This search looks for the biaxial strain in the (11-20) plane at which the volume per atom of MoP (WC type) comes to 14.058 Å³, within 0.040 Å³. Each run uses r2SCAN in the unnamed code. Only the values -2, -1, 0, +1 and +2 % can be sampled in the calculations.

The first run, at −1 %, gives 14.242 Å³. The value is too high at this point. We moved to −2 %, since stretching a crystal usually gives it more volume. The new value is 14.078 Å³. With 14.078 Å³ at −2 %, the target of 14.058 Å³ is met. In total, two runs were made.